**Finding the pressure at which MnCrO4 (Cmmm) reaches a target lattice parameter a**

We search for the pressure at which the lattice parameter a of MnCrO4 (Cmmm) equals 6.17 Å within 0.01 Å, using PBEsol in VASP. Runs can only be done at 0, 5, 10 and 15 GPa. Nothing in between is available.

A first run at 0 GPa gives a value of 6.21 Å.

The value so far is too high. Since pressure usually shortens the lattice parameters, the next run moves to 10 GPa, which gives 6.12 Å.

Joining the last two results by a straight line gives about 4.4 GPa for the target. At 5 GPa, the nearest setting, the result is 6.16 Å.

The target of 6.17 Å is met within the tolerance, and the search finishes after three runs.